At which biaxial strain in the (001) plane does the density of Sb2As2Te5Se (Pm) come to 6.46 g/cm³, within 0.01 g/cm³? Calculations with PBE+D3(BJ) in VASP are used to answer this. No runs can be made at settings other than -1, -0.5, 0, +0.5 and +1 %.

A first run at -0.5 % yields 6.52 g/cm³.
The value so far is too high. Since stretching a crystal usually lowers its density, the next setting is +0.5 %, which gives 6.46 g/cm³.
The value falls inside the tolerance, which ends the search.